Our task is to find the pressure that brings the minimum direct gap of W4TeSe4S3 (P3m1) to 1.186 eV, within 0.004 eV. Each trial is a calculation with HSE06@PBE, run in GPAW. The atomic positions and cell shapes had already been relaxed with r2SCAN+D3(BJ). The present calculations start from those structures. The available settings are limited to 0, 0.5, 1, 1.5 and 2 GPa. Other settings cannot be computed.

A first calculation at 2 GPa gives 1.238 eV. The first setting tried was the outermost one available. The value it produced was too high. Only one direction is left open. The next run uses 1.5 GPa and returns 1.218 eV. A linear estimate from the last two runs puts the target at about 0.70 GPa. The closest setting we can use is 0.5 GPa, and it gives 1.176 eV. The target lies between the results at 0.5 GPa and at 1.5 GPa. So the next run is at 1 GPa, between the two. It gives 1.197 eV. We have now tried 0.5 GPa and 1 GPa, which sit next to each other among the settings. Their results lie on either side of 1.186 eV, but neither is close enough. The best we can report is 0.5 GPa, with 1.176 eV. A straight line between the two points meets the target at roughly 0.74 GPa.